Which of these 12 crystals of space group P4/mmm has a formation energy of −0.43 eV/atom, within 0.10 eV/atom? To find out, I calculate the formation energy for one candidate at a time with PBE in CP2K 2026.2.

Earlier calculations give the mean nearest-neighbour distance for every candidate, as follows:

| candidate | mean nearest-neighbour distance (Å) |
|---|---|
| BaCdF4 | 2.50 |
| Cs2TaNbO6 | 2.24 |
| BaZrAl6 | 2.99 |
| Al3Ag | 2.87 |
| BaSrMo2O6 | 2.18 |
| TlBiSeS | 2.98 |
| CsNaAu2 | 3.20 |
| MnPd | 2.72 |
| Sr2TiNbO6 | 2.15 |
| LaYAl2O6 | 2.03 |
| Ge4Se3S | 2.78 |
| SrHfSnPbO6 | 2.24 |

Earlier results for crystals of space group P4/mmm show that those with a larger mean nearest-neighbour distance mostly have a higher formation energy, so I used that to guide the choice.

First came BaSrMo2O6. Its formation energy came out at −2.39 eV/atom. Too low, so the search moved to a larger mean nearest-neighbour distance. The next candidate, Ge4Se3S with 2.78 Å, gave −0.24 eV/atom. A straight line through the last two results puts the target at a mean nearest-neighbour distance of about 2.73 Å. Of the candidates left, MnPd comes nearest, at 2.72 Å, and it gave −0.38 eV/atom. Since that is close enough to −0.43 eV/atom, this crystal is the one the search was meant to find, and the search ends after three runs.